# Searching films with (100) faces that contain aluminium for a target work function

Which of 14 films with (100) faces that contain aluminium has a work function of 4.157 eV, within 0.030 eV? We calculate the work function for one candidate at a time with PBE in GPAW. For each candidate the mean nearest-neighbour distance is already known from previous calculations, as shown below.

```
candidate	crystal structure	film	mean nearest-neighbour distance (Å)
VAl3(100)	I4/mmm	5.7 Å	2.665
Al4CuIr(100)	I422	12.2 Å	2.512
HfAl3(100)	I4/mmm	4.0 Å	2.709
LuYAlGe2Sn(100)	–	10 Å, Lu at the surface	2.786
Al2GaCo3(100)	–	8 Å, Ga at the surface	2.446
ZnAl4Pd(100)	I422	12.4 Å	2.568
Al6GaIn(100)	–	13 Å, In at the surface	2.838
Mn2Al5(100)	P4/mbm	4.4 Å	2.550
YScAlGe2Sn(100)	–	10 Å, Sc at the surface	2.800
TiAl2(100)	Cmmm	3.9 Å	2.779
Al2Co3Ge(100)	–	8 Å, Ge at the surface	2.440
Al5Ni(100)	C2/m	13.3 Å	2.595
Al2Cd(100)	–	9 Å, Cd at the surface	2.815
BaAl2In2(100)	–	9 Å, In at the surface	2.918
```

The search is guided by earlier results for films with (100) faces that contain aluminium: where the mean nearest-neighbour distance is larger, the work function is mostly smaller.

The first candidate is HfAl3(100). Its work function comes out as 3.972 eV. Since the value is below the target, the next choice is Al5Ni(100), whose mean nearest-neighbour distance is smaller at 2.595 Å. The result is 4.108 eV. The last two results, joined by a straight line, point to a mean nearest-neighbour distance near 2.554 Å. Running Mn2Al5(100), whose mean nearest-neighbour distance of 2.550 Å is the nearest among those left, gives 4.143 eV. The result matches the target of 4.157 eV, so this is the crystal sought. The search ends after three runs.